Target: a mean nearest-neighbour distance of 1.892 Å for AlN (wurtzite), within 0.010 Å. Variable: share of Al replaced by In. Method: r2SCAN in the unnamed plane-wave code. The set of possible settings is fixed. It consists of 0, 25, 50, 75 and 100 %.

A first calculation at 75 % yields 2.021 Å.

This is too high. One run does not show the direction. A second run at 50 % gives 1.958 Å.

The last two runs define a straight line. It hits the target near 24 %. The run at 25 %, the nearest setting, gives 1.917 Å.

A straight line through the last two runs reaches the target at about 10 %. The nearest available setting is 0 %. It gives 1.888 Å.

The result is close enough to the target 1.892 Å. No further run is needed.